Sequential rVV10 calculations in VASP are used to identify, among 12 crystals of three elements, a crystal with an effective hole mass of 0.56 mₑ within 0.04 mₑ. Crystal structures were relaxed beforehand with r2SCAN.

From earlier calculations, the candidates have the following band gaps:

| candidate | structure | band gap (eV) |
|---|---|---|
| TiCdN2 | P3m1 | 0.6 |
| Li7NbO6 | R3 | 3.8 |
| Li7VO6 | R3 | 1.8 |
| TiNiGe | half-Heusler | 0.7 |
| Ga2InP3 | I-4m2 | 1.0 |
| CaTiN2 | P3m1 | 1.6 |
| Lu2SO2 | Ima2 | 2.1 |
| ZrSnO3 | P4mm | 1.3 |
| Mg4As2Se | P-6m2 | 0.5 |
| Li7TaO6 | R3 | 4.5 |
| TiZnN2 | P3m1 | 1.1 |
| Zn2SeS | P3m1 | 1.2 |

For crystals of three elements, a larger effective hole mass is mostly found together with a larger band gap, according to earlier results. Candidates are chosen accordingly.

Initial candidate: TiCdN2, with 0.38 mₑ.

The value falls short of the target. TiZnN2, whose band gap is larger at 1.1 eV, is calculated next. It gives 0.42 mₑ.

The result is too low. Next is a crystal with a larger band gap: ZrSnO3, with 1.3 eV. It gives 0.53 mₑ.

The crystal therefore matches the target of 0.56 mₑ within tolerance, after three runs.